Locating the biaxial strain in the (001) plane at which Fe (bcc) attains a prescribed net spin moment per atom

Calculations with PBE in Quantum ESPRESSO are used to determine the biaxial strain in the (001) plane at which Fe (bcc) attains a net spin moment per atom of 2.27 μB, to within 0.01 μB. It should be kept in mind that the available settings are restricted to 0, +1, +2 and +3 %, and no calculation can be performed between or beyond them.

At 0 %, the starting point, the result is 2.23 μB. The search began at an end of the available settings, where the result proved too low. With every remaining option on the opposite side, the natural next step was +1 %, and it produced 2.24 μB.

Moving on in the same direction, as the last step did not go far enough, we reach +3 %, where the calculation gives 2.32 μB. Drawing a straight line through the last two points, one expects the target near +1.7 %. The run at +2 %, the nearest setting to this, yields 2.27 μB. This lies within the tolerance, and the search ends here.